### Screening crystals of space group R3 by band gap

The search covers 15 crystals of space group R3. The goal is a band gap within 0.2 eV of 1.2 eV, computed with PBEsol in ABINIT for one candidate after another.

Earlier calculations give the formation energy of each candidate:

| candidate | formation energy (eV/atom) |
|---|---|
| Li2ZrMoO6 | -2.4917 |
| Ru4Si3Ge | -0.5908 |
| LiHfTiBiO6 | -2.6133 |
| Ga5InP6 | -0.3548 |
| Na4IBr3O12 | -0.7303 |
| Li2HfMoO6 | -2.5201 |
| Al3GaO6 | -2.8176 |
| Hf2ZnCdO6 | -2.6044 |
| Sc2AlGaSe6 | -1.1429 |
| MgTi2GeO6 | -2.6285 |
| Fe4Si3Sn | -0.3199 |
| Li2NbVO6 | -2.4924 |
| Sc3AlO6 | -3.4589 |
| ScAlO3 | -3.3060 |
| Na2GeTeO6 | -1.5595 |

Earlier results for crystals of space group R3 show that those with a higher formation energy mostly have a smaller band gap. This guides the choice.

The first candidate is Na4IBr3O12, with a band gap of 4.1 eV. Since the value exceeds the target, we pick Fe4Si3Sn, with a higher formation energy of -0.3199 eV/atom. Its result is 0.0 eV. A straight line through the last two results puts the target at a formation energy of about -0.4400 eV/atom. Of the remaining candidates, Ga5InP6 comes nearest (-0.3548 eV/atom) and gives 1.2 eV. This crystal is the one that was looked for, so the search ends after three runs.